I ask at which biaxial strain in the (0001) plane the band gap of ScAlN2 (P3m1) reaches 3.036 eV, within 0.020 eV, and answer this with PBEsol calculations in FLEUR. I could only run calculations at 0, +0.8, +1.6 and +2.4 %, so the answer is restricted to these settings.

At 0 %, the first calculation yields 3.257 eV. I began at an extreme of the setting range and obtained a value above the target. That left settings on one side only, and I continued with +0.8 %, which yielded 3.218 eV. Moving on in the same direction to +1.6 %, since the last step fell short, I find 3.036 eV. The result agrees with 3.036 eV within the tolerance, which concluded the search. In total I made three runs.